Si3N4 (P6_3/m): determination of the pressure that yields a target lattice parameter a

The pressure at which the lattice parameter a of Si3N4 (P6_3/m) equals 7.5799 Å within 0.0090 Å is sought. Calculations are carried out with PBEsol in VASP. Only the settings 0, 5, 10 and 20 GPa are available for runs.

The search is started at 0 GPa, where 7.6270 Å is found. The next setting is 10 GPa, since the value so far is too high and pressure usually shortens the lattice parameters. The run with 10 GPa returns 7.5261 Å. A straight line through the last two runs reaches the target at about 4.7 GPa. The nearest available setting, 5 GPa, is used next and gives 7.5748 Å. With this result inside the tolerance, the search is complete after three runs.